The search concerned 10 crystals of space group Cmm2. A minimum direct gap of 2.84 eV, with a tolerance of 0.08 eV, was to be found, and the candidates were calculated one at a time at the GLLB-SC level with GPAW. The crystal structures had been relaxed beforehand with r2SCAN.

The following table lists the candidates together with their known mean atomic mass.

| candidate | mean atomic mass (u) |
|---|---|
| Ta2MoO8 | 53.3 |
| Nb2MoO8 | 37.3 |
| Hf2SiGeO8 | 48.8 |
| NbCu3Se2S2 | 63.2 |
| Mg3Zn3Cd2S8 | 46.9 |
| MgZn2CdTe2Se2 | 85.1 |
| Zn2BeCdTe2Se2 | 83.2 |
| Zn2CdHgTe2Se2 | 107.1 |
| Mg3Zn3Cd2Te8 | 94.7 |
| VCu3Se2S2 | 58.0 |

Earlier results for crystals of space group Cmm2 show that those with a higher mean atomic mass mostly have a smaller minimum direct gap. This is used to guide the choice of candidates.

The calculations began with Hf2SiGeO8, whose minimum direct gap came out as 5.35 eV. The value exceeds the target. Accordingly, MgZn2CdTe2Se2, whose mean atomic mass is higher at 85.1 u, was calculated next and yielded 1.85 eV. The value falls short of the target. Accordingly, NbCu3Se2S2, whose mean atomic mass is lower at 63.2 u, was calculated next and yielded 2.93 eV. A result above the target was obtained, so Zn2BeCdTe2Se2 was selected, having a higher mean atomic mass of 83.2 u. The calculation gave 2.10 eV. The search was stopped after four runs. As follows from the results collected and the rule applied, the wanted crystal should have a mean atomic mass between 63.2 u and 83.2 u. No candidate in this interval remains to be tried. Of the values obtained, 2.93 eV for NbCu3Se2S2 came closest to 2.84 eV.